Screening crystals that contain titanium by density of states near the Fermi level

Using PW91 in Quantum ESPRESSO, we go through 11 crystals that contain titanium one at a time, looking for a density of states near the Fermi level of 0.58 states/eV per atom within 0.01 states/eV per atom. The mean atomic mass is already known for every candidate, as listed below.

```
candidate          mean atomic mass (u)
TiSi (Cmmm)                        38.0
Ti2GaC (P6_3/mmc)                  44.4
TiTaSi2 (Pmmm)                     71.2
TiWC (R3m)                         81.2
TiN (rock salt)                    30.9
TiNbSi2 (Pmmm)                     49.2
TiAl3 (I4/mmm)                     32.2
Ti4C3N (Pm-3m)                     30.2
TiVSi2 (Pmmm)                      38.7
Ti2AlC (P6_3/mmc)                  33.7
Ti3TaSi4 (Pmmm)                    54.6
```

The choice is guided by earlier results for crystals that contain titanium, in which those with a higher mean atomic mass mostly have a higher density of states near the Fermi level.

First up is Ti3TaSi4, with a density of states near the Fermi level of 0.62 states/eV per atom.

That is too high, so next we take a crystal with a lower mean atomic mass: TiNbSi2, whose mean atomic mass is 49.2 u. It gives 0.58 states/eV per atom.

That is within the tolerance, so the search is over.